We have 15 crystals that contain tellurium. We want one with a shear modulus of 9.07 GPa, give or take 0.60 GPa. Each candidate is calculated in turn, using PET-MAD-S 1.6 in UPET.

We already know the volume per atom of every candidate from earlier calculations. Here they are.

```
candidate	structure	volume per atom (Å³)
Hg2TeS	P3m1	30.7
Zn4CdTe4S	Imm2	27.8
Zn2CdHgTe4	Cm	31.8
Mg2ZnCdTe4	Cm	32.7
GaCuTe2	R3m	27.6
Pb5Te2Se2S	R3m	31.2
Cd10TeSe8S	Cm	29.1
Cd2PbTe2Se	Cm	33.6
Zn5Te4Se	R3m	27.3
Hg10TeSe8S	Cm	29.9
Zn8Cd2TeSeS8	Pm	21.8
Sn2Sb2Te5	P-1	34.3
Cd6Te5Se	P-3m1	27.3
TaNbTe8	P422	30.4
Cd5Pb3Te8	Cm	36.0
```

For crystals that contain tellurium, past results show a trend. When the volume per atom is larger, the shear modulus is mostly lower. We let this guide the search.

First up: Mg2ZnCdTe4. We get a shear modulus of 15.23 GPa. Since the value exceeds the target, the next candidate should have a larger volume per atom. This is Cd5Pb3Te8, at 36.0 Å³, which yields 9.23 GPa. This crystal is the one we were looking for.